The share of Li replaced by Na at which the mean nearest-neighbour distance of LiNbO3 (R3c) reaches 1.96 Å, within 0.01 Å, is sought by calculations with SevenNet-l3i5 in SevenNet. No settings other than 0, 25, 50, 75 and 100 % can be used for runs.

The search is started at 100 %, where 2.02 Å is obtained.

75 % was chosen next and gave 1.99 Å. It was selected because the first run, made at an extreme setting, gave a value that was too high, which leaves only the settings on one side.

From a straight line through the two most recent results, the target is expected near 50 %. At 50 %, the closest available setting, 1.98 Å is obtained.

As the last step fell short, the search continues in the same direction at 25 %, where 1.96 Å is found.

At 25 %, the value of 1.96 Å lies within the tolerance of the target, and the search is ended after four runs.

The runs described above are collected in the following table in chronological order.

| share replaced (%) | mean nearest-neighbour distance (Å) |
|---|---|
| 100 | 2.02 |
| 75 | 1.99 |
| 50 | 1.98 |
| 25 | 1.96 |